I now ask what strain along [111] under uniaxial stress brings the volume per atom of YRh3C (Pm-3m) to 13.98 Å³, allowing a tolerance of 0.01 Å³. To find out, I carried out a series of PET-OMAD-S calculations in UPET. Calculations are available only at the following settings: -1.5, 0, +1.5 and +3 %.

The run at +1.5 %, with which I began, gives 14.05 Å³. The value so far is too high. Since stretching a crystal usually gives it more volume, I move to −1.5 %, which gives 13.91 Å³.

Drawing a straight line through the two most recent points, I expect the target at about 0.0 %. The nearest setting I can use is 0 %, giving 13.98 Å³. With this result inside the tolerance, no further runs are needed. The search took three runs.

Every run mentioned above is listed in the next table, in the sequence in which I carried them out.

```
strain (%)  volume per atom (Å³)
1.5                        14.05
−1.5                       13.91
0                          13.98
```